This search asks which biaxial strain in the (001) plane gives NiSi3P4 (I-42m) a density of 3.131 g/cm³, with a tolerance of 0.007 g/cm³. The answer comes from a series of calculations with PBEsol in CP2K. Only -1, 0, +1 and +2 % are available as settings for the runs, and any answer must be chosen from among them.

The first run is made at 0 % and gives a value of 3.180 g/cm³.

Because the current value is too high, we need to push it the other way. Here a basic physical fact helps: stretching a crystal usually lowers its density. Following it, we choose +1 % and obtain 3.146 g/cm³.

Since the direction was right but the distance too small, the next run is at +2 %, which yields 3.113 g/cm³.

The search stops at this point because the target 3.131 g/cm³ falls between the results of the neighbouring settings +1 % and +2 %, and both lie outside the tolerance. The closer one is +1 %, giving 3.146 g/cm³. Interpolating along a straight line between the two results places the target at about +1.5 %.